Which of the 14 crystals of space group C2 has a minimum direct gap of 4.4 eV, give or take 0.2 eV? I checked one candidate at a time with r2SCAN calculations in VASP. The crystal structures were relaxed with PBE before these calculations. Here are the known values of the mean atomic mass for all the candidates.

```
candidate,mean atomic mass (u)
Mg2Te3C2O3,50.34
YAlSi2O7,25.82
Si2SnO6,30.10
Li4TaSbO6,35.54
Ag6TeSI2,106.07
HfSi2O6,36.74
LuInSi2O7,41.63
NaYC2O6,23.19
YScTa2O8,51.98
TaNbAg2O6,58.56
HfSi2SnO8,40.11
Li2TaNbO6,38.37
Au2AsPO8,52.32
LuB3O6,30.34
```

Earlier results for crystals of space group C2 show that those with a higher mean atomic mass mostly have a smaller minimum direct gap, so I used that to guide the choice.

The first candidate was YAlSi2O7, and its minimum direct gap came out as 5.5 eV.

That is too high, so the next candidate needed a higher mean atomic mass: HfSi2SnO8, with 40.11 u. It gave 4.0 eV.

A linear estimate from the last two results gives a mean atomic mass of about 36.30 u. The nearest candidate still left was HfSi2O6 (36.74 u), which gave 5.8 eV.

The value was above the target. Going to a higher mean atomic mass meant Li2TaNbO6, at 38.37 u, which gave 4.3 eV.

This one fits, and the search ended after four runs.